We ask which of 9 films that contain tungsten has a surface energy of 2.31 J/m², within 0.05 J/m², and calculate the surface energy one candidate at a time with PBE in Quantum ESPRESSO.

The following table collects the mean nearest-neighbour distance of the candidates, taken from earlier calculations.

```
candidate        crystal structure    film  mean nearest-neighbour distance (Å)
RuWO4(100)                    Cmmm   3.4 Å                               1.9285
W3Mo2(010)                    Fmmm   9.0 Å                               2.6824
W4Mo(010)                     Fmmm   9.0 Å                               2.6894
ZrTiW2C4(010)                 C2/m   4.7 Å                               2.1090
W2MoSi6(001)                  C222   6.6 Å                               2.5357
CaWO4(001)                  I4_1/a  11.5 Å                               1.9054
WMo(010)                      Cmmm  11.2 Å                               2.6866
Zr3Ru2WSi3(010)               Amm2  17.8 Å                               2.5795
VWN2(11-20)                  P-6m2   8.5 Å                               2.0511
```

Earlier work on films that contain tungsten shows the surface energy mostly rising together with the mean nearest-neighbour distance, so candidates with a larger mean nearest-neighbour distance are expected to have a higher surface energy.

Our first calculation, on W4Mo(010), returns 3.15 J/m².

The result exceeds the target. We therefore pick W2MoSi6(001), whose mean nearest-neighbour distance is smaller at 2.5357 Å, and obtain 2.06 J/m².

A linear estimate from the last two results suggests a mean nearest-neighbour distance of about 2.5710 Å. Among those left, Zr3Ru2WSi3(010) is nearest, at 2.5795 Å. Its result is 2.47 J/m².

After three runs, the search ends without a match. The results so far and the search rule place the mean nearest-neighbour distance of the wanted crystal between 2.5357 Å and 2.5795 Å, yet none of the untried candidates falls in that range. The closest result belongs to Zr3Ru2WSi3(010), at 2.47 J/m².